### Adjusting biaxial strain in the (0001) plane to reach a target density in Ti2O (CdI2 type)

Goal: find the biaxial strain in the (0001) plane at which the density of Ti2O (CdI2 type) equals 5.13 g/cm³ to within 0.01 g/cm³. Method: PBEsol calculations in Quantum ESPRESSO 7.5. The available settings are 0, +0.5, +1 and +1.5 %. Values between them cannot be run.

At +0.5 %, the first run gives 5.16 g/cm³. The next run uses +1.5 % and gives 5.10 g/cm³. This choice follows from two facts: the value so far is too high, and stretching a crystal usually lowers its density. A linear estimate from the last two runs puts the target near +1.00 %. We use the closest available setting, +1 %. It gives 5.13 g/cm³. The result meets the target of 5.13 g/cm³ within the tolerance. The search stops here.

For reference, the runs described so far are given below in the order of calculation.

```
strain (%)  density (g/cm³)
0.5                    5.16
1.5                    5.10
1                      5.13
```